The search covers 13 films that contain aluminium, looking for an ionisation energy of 5.84 eV give or take 0.05 eV. Each candidate is calculated in turn, with LDA in CP2K.

The table lists the band gap for each candidate, taken from earlier calculations.

| candidate | crystal structure | film | band gap (eV) |
|---|---|---|---|
| AlInAs2(11-20) | P3m1 | 8.3 Å | 1.453 |
| Al2InSbAs2(100) | Imm2 | 4.2 Å | 1.469 |
| AlTlSeS(11-20) | R3m | 5.5 Å | 1.863 |
| Al2GaN3(010) | – | 14 Å, Al at the surface | 2.354 |
| AlN(10-10) | wurtzite | 16.2 Å | 2.979 |
| GaAlP2(100) | P-4m2 | 17.3 Å | 0.943 |
| LaAlO3(100) | I4/mcm | 5.4 Å | 3.726 |
| ScZnAlO4(11-20) | R3m | 6.5 Å | 2.661 |
| AlIn2SbP2(010) | Imm2 | 8.6 Å | 0.556 |
| AlSb(110) | zinc blende | 4.4 Å | 1.468 |
| Al5SbAs2P2(010) | Imm2 | 8.1 Å | 0.664 |
| Al2O3(100) | C2/m | 11.6 Å | 4.597 |
| Al2CS(11-20) | R3m | 6.9 Å | 1.058 |

For films that contain aluminium, earlier results link a larger band gap with a higher ionisation energy in most cases. That trend steers the choice of candidate.

AlSb(110) is calculated first and gives 5.34 eV. Below the target, so the search moves to a larger band gap. ScZnAlO4(11-20), with 2.661 eV, gives 5.61 eV. On a linear estimate the target needs a band gap of about 3.677 eV. Among the remaining candidates, LaAlO3(100) is closest at 3.726 eV. Its result is 6.12 eV. Joining the last two points with a straight line gives a band gap near 3.141 eV. AlN(10-10), with 2.979 eV, is nearest among the rest and gives 5.87 eV. That result meets the target of 5.84 eV, and the search stops after four runs.